The question is which of 13 crystals that contain tin reaches a volume per atom of 14.51 Å³, give or take 0.50 Å³. Each candidate gets its own HISS calculation in the unnamed code.

We already have the mean atomic mass for every candidate, listed below.

| candidate | structure | mean atomic mass (u) |
|---|---|---|
| NiAgPd4Sn2 | Pmmm | 103.7 |
| Ni4Sn2BiSb | I4/mmm | 100.4 |
| NiCuAu2Sn4 | C2/m | 123.9 |
| MnRu5Sn6 | C2/m | 106.0 |
| SnPb3Te4 | C2/m | 156.3 |
| NiAuSn4 | P4/mmm | 121.8 |
| V6SnPb | Pm-3 | 78.9 |
| Cu3Sn | Pmmn | 77.3 |
| V6GeSn | Pm-3 | 62.1 |
| NiSn | CsCl type | 88.7 |
| VSnO2 | R-3m | 50.4 |
| NiCuPd4Sn2 | Pmmm | 98.2 |
| SnPb3S4 | C2/m | 108.6 |

For crystals that contain tin, a higher mean atomic mass has mostly gone with a larger volume per atom in earlier results, so that's a useful guide here.

1. We start with SnPb3S4, and its volume per atom comes out at 25.86 Å³.
2. Too high. Next is VSnO2, whose mean atomic mass is lower at 50.4 u, and it gives 13.45 Å³.
3. A straight line through the last two results puts the target at a mean atomic mass of about 55.4 u. The closest remaining candidate is V6GeSn, at 62.1 u, and it gives 13.82 Å³.
4. Fitting a straight line through the last two results, we'd want a mean atomic mass of roughly 83.9 u. NiSn comes closest among the rest at 88.7 u. It gives 15.45 Å³.
5. From a straight line through the last two results, the target sits at about 73.4 u in mean atomic mass. Nearest of the remaining candidates is Cu3Sn (77.3 u), which gives 14.28 Å³.

So the search stops here: this crystal is the one, found after five runs.